In this part we want to find the biaxial strain in the (0001) plane at which the in-plane stress of Ti4MoN5 (R-3m) reaches 5.190 GPa, within 1.000 GPa. To answer this we ran calculations with PBE in VASP 6.6.1. Our choice was restricted to the settings we could actually run, which were -2, -1, +1 and +2 %.

We started at -2 % and got -10.664 GPa.

Since more stretching needs more tensile stress and our value was too low, it made sense to try +1 % next. That run gave 4.937 GPa. That is within the tolerance, so the search stops here.